**MgO (rock salt): adjusting biaxial strain in the (111) plane to reach a set minimum direct gap**

The minimum direct gap of MgO (rock salt) should come to 6.40 eV, within 0.05 eV. The biaxial strain in the (111) plane that achieves this is sought with G0W0@PBE in VASP. These calculations used structures already relaxed with PBEsol. Runs are possible only at -1.5, 0, +1.5 and +3 %.

At 0 %, the first result is 7.22 eV. That is too high. One run cannot show which way to go, so a second one follows at +3 %. It gives 6.41 eV. Close enough to 6.40 eV. The search stops after two runs.